Finding the thickness of a hydrogen-capped film with (100) faces that gives Si3Sn (Pmn2_1) a target ionisation energy

This search asks at which thickness of a hydrogen-capped film with (100) faces the ionisation energy of Si3Sn (Pmn2_1) reaches 4.512 eV, within 0.020 eV. BLYP calculations in VASP answer it. We take the crystal structures from relaxations carried out with r2SCAN. The data set contains runs at 4, 6, 8.1 and 10.1 Å only.

The search begins at 10.1 Å, which gives 4.466 eV. A value that is too low at the outermost setting leaves only one direction open. The search therefore tries 6 Å next and obtains 4.624 eV. With the target between the values at 6 Å and 10.1 Å, we try 8.1 Å next. It gives 4.524 eV. This lies within the tolerance, so the search stops.